At what strain along [0001] under uniaxial stress does the volume per atom of W3Mo5N8 (P3m1) reach 10.140 Å³, within 0.007 Å³? We answer this with r2SCAN calculations in VASP. Keep the available settings in mind. They are 0, +0.8, +1.6 and +2.4 %, and nothing in between.

We start at +2.4 %. The result is 10.232 Å³.
The last value was too high. Since stretching a crystal usually gives it more volume, the right move is toward +0.8 %. The result there is 10.142 Å³.
This is close enough to the target of 10.140 Å³, and we stop after two runs.